We ask which of 9 iron-doped crystals that contain silicon has a change in volume per atom of 0.24 %, within 0.04 %. The change in volume per atom is calculated with r2SCAN in the unnamed plane-wave code, one candidate at a time. Earlier calculations give the distance to the site's neighbours of each candidate, as listed in the following table.

```
candidate   crystal structure                      defect  mean distance to neighbours (Å)
PtSi                     Pnma  Fe-doped, cell of 32 atoms                            2.574
BaSi2                    Pnma  Fe-doped, cell of 48 atoms                            2.436
CoSi2                fluorite  Fe-doped, cell of 24 atoms                            2.298
CoNiPt2Si4                 Pm  Fe-doped, cell of 32 atoms                            2.512
Cu2SiS3                    Cc  Fe-doped, cell of 36 atoms                            2.266
Zn2SiGeAs4                I-4  Fe-doped, cell of 32 atoms                            2.402
Rh3Si2                  P-3m1  Fe-doped, cell of 30 atoms                            2.635
Ta2Si                  I4/mcm  Fe-doped, cell of 24 atoms                            2.563
HfSiO4               I4_1/amd  Fe-doped, cell of 48 atoms                            1.756
```

The choice of candidates is guided by earlier results for iron-doped crystals that contain silicon, in which a larger distance to the site's neighbours usually came with a smaller change in volume per atom. The first candidate is Fe-doped Rh3Si2, and its change in volume per atom comes out as -0.50 %. That falls short of the target, which points to a smaller distance to the site's neighbours. The next candidate is Fe-doped Zn2SiGeAs4 (2.402 Å), and it yields -0.39 %. This is too low, so a crystal with a smaller distance to the site's neighbours is chosen next: Fe-doped Cu2SiS3, with a distance to the site's neighbours of 2.266 Å. It gives 0.58 %. The last two results, joined by a straight line, point to a distance to the site's neighbours of about 2.314 Å. We take Fe-doped CoSi2, whose distance to the site's neighbours of 2.298 Å is closest, and obtain 0.22 %. This crystal is therefore the one being looked for, and the search stops.